Finding one of the crystals of four elements with the wanted minimum direct gap

Using r2SCANh in VASP 6.6.1, we searched among 11 crystals of four elements for one whose minimum direct gap is 0.88 eV, allowing a deviation of 0.10 eV, and calculated the candidates one by one. All calculations start from structures that had previously been relaxed with PBE.

The mean atomic mass of every candidate is already known and is listed in the table below.

```
candidate          mean atomic mass (u)
KHfAsCl2 (P-6m2)                   72.7
Ti2ZnGeO6 (R3)                     33.0
YScAlN3 (P3m1)                     33.8
AlGaIn2As4 (Pm)                    78.3
SrSc2SnO6 (R32)                    39.2
MgTi2GeO6 (R3)                     28.9
Ca2HfSnO6 (Amm2)                   47.3
Sr2ZrTiO6 (I4/m)                   41.0
Ga2InSbAs2 (P3m1)                  87.6
La2TiPbO6 (R-3)                    62.9
Ga2InAs2P (P3m1)                   72.5
```

The selection was guided by the trend seen earlier for crystals of four elements, in which a higher mean atomic mass mostly comes with a smaller minimum direct gap.

For Ti2ZnGeO6, the first candidate, the minimum direct gap turned out to be 2.86 eV.

This is too high, so we turned next to a crystal with a higher mean atomic mass, namely La2TiPbO6, whose mean atomic mass is 62.9 u. It gave 3.23 eV.

The result for La2TiPbO6 moved away from the target, contrary to the rule of thumb, so the mean atomic mass is evidently not all that counts. We continued the search from there. Since the value lay above the target, the next candidate was Ga2InSbAs2, which has a higher mean atomic mass of 87.6 u, and its calculation returned 0.23 eV.

A linear estimate from the latest two points places the target at a mean atomic mass of about 82.2 u, and AlGaIn2As4, whose mean atomic mass of 78.3 u is closest among those left, gave 0.83 eV.

With this result the sought crystal had been found, and no further candidates were examined.